### Electron affinity search among films with (010) faces

The electron affinity of 11 films with (010) faces is calculated one by one with LDA (VASP 6.6.1) until one reaches 2.605 eV within 0.100 eV. Structures relaxed beforehand with r2SCAN.

Candidates with their band gap, as calculated before:

```
candidate         crystal structure              film  band gap (eV)
Ge2Sb2Te5(010)                   Cm            12.0 Å          0.479
ZnSnAsP(010)                     Cc            12.2 Å          0.473
CaH2(010)                      Pnma             8.8 Å          2.996
NaCdSb(010)                    Pnma             4.7 Å          0.577
V2O5(010)                      Pmmn             5.8 Å          1.406
Si2Ge(010)                     Imm2  11.7 Å, H-capped          0.853
Al2Ga3InSb6(010)                 Cm            13.1 Å          0.567
PbF2(010)                      Pnma             7.7 Å          4.332
YScInN3(010)                   Imm2             9.4 Å          1.152
Cd3Te2Se(010)                  Imm2            20.2 Å          0.722
Na5LiC6(010)                   Imm2            18.2 Å          3.182
```

Guide for the search: in earlier results for films with (010) faces, electron affinity mostly falls as band gap rises, a larger band gap going with a smaller electron affinity. Began with NaCdSb(010), which gives 3.494 eV. Above target, so larger band gap next: YScInN3(010), band gap 1.152 eV, gives 3.046 eV. From the last two results, linearly, target at band gap ≈ 1.718 eV. V2O5(010) comes closest with 1.406 eV and gives 5.524 eV. V2O5(010) moved the result away from the target, against the rule of thumb. Band gap does not decide alone. Search continues. Because the last result is too high, PbF2(010) was taken next, as its band gap of 4.332 eV is larger, and the calculation gives 2.547 eV. That meets the target of 2.605 eV, so this crystal is the one looked for. Stopped after four runs.